**The thickness of a film with (11-20) faces at which HgZnTe2 (R3m) reaches the wanted electron affinity**

Our aim was to tune the thickness of a film with (11-20) faces until the electron affinity of HgZnTe2 (R3m) came within 0.010 eV of 4.059 eV. All runs were done in GPAW 26.7.0 with PBE. Our choice was restricted to the settings we could actually run, which were 4.5, 6.8, 9.1 and 11.3 Å.

We started at 9.1 Å and got 4.084 eV. This is higher than we want, and we need a second point to see which way to go. At 4.5 Å we get 3.586 eV. The target lies between the results at 4.5 Å and 9.1 Å, so we tried 6.8 Å, which lies between them. It gives 4.058 eV. That lies within the tolerance of the target, so no more runs are needed.